# Controlling the density of NiO2 (P-3m1) through the biaxial strain in the (0001) plane

We searched for the biaxial strain in the (0001) plane that brought the density of NiO2 (P-3m1) to 5.028 g/cm³, within 0.006 g/cm³, using PBE+D3(BJ) calculations performed with VASP. The grid of settings comprised -1, -0.5, 0, +0.5 and +1 % only.

The search began at 0 %, where the value was 4.988 g/cm³.

The result was too low. It is known that stretching a crystal usually lowers its density. The search therefore moved to -0.5 %, and this run gave 5.016 g/cm³.

The change was in the right direction but insufficient. Continuing to -1 % gave 5.044 g/cm³.

No setting met the tolerance. The target of 5.028 g/cm³ lay between the results for -1 % and -0.5 %, which are neighbouring settings, but neither result was close enough. The closer one was -0.5 %, with 5.016 g/cm³. Linear interpolation between the two results placed the target at about -0.71 %.